## Target formation energy in crystals that contain barium

The search looks among 12 crystals that contain barium for one with a formation energy of -2.35 eV/atom ± 0.10 eV/atom. Candidates are calculated one by one with PBEsol in VASP. Values of volume per atom from earlier calculations are available for all candidates and are shown in the following table.

| candidate | structure | volume per atom (Å³) |
|---|---|---|
| Ba3HfPb2O9 | P4/mmm | 15.159 |
| Ba2BeO3 | Cmce | 15.207 |
| BaPtBi | P2_13 | 31.575 |
| BaMgIn3 | I-4m2 | 28.510 |
| BaNaTa2O6 | P4/mmm | 12.953 |
| BaReBiSb | I4/mmm | 28.132 |
| BaSrF4 | R-3m | 17.590 |
| Ba2FeSnO6 | Cmmm | 13.159 |
| BaAl2SnO6 | P4/mmm | 10.739 |
| BaSrCu4O4 | I-4m2 | 15.401 |
| BaAgAs | P6_3/mmc | 26.704 |
| Ba3C | P6_3/mcm | 44.119 |

For crystals that contain barium, earlier results indicate that the formation energy is mostly higher where the volume per atom is larger. The choice of candidates follows this trend.

The search begins with Ba3C, which gives 0.31 eV/atom. Above target, so the search moves to BaAgAs, with a smaller volume per atom (26.704 Å³), and obtains -0.81 eV/atom. That is too high, so a crystal with a smaller volume per atom comes next: Ba3HfPb2O9, with a volume per atom of 15.159 Å³. It gives -2.36 eV/atom. This crystal meets the target of -2.35 eV/atom, and the search stops here.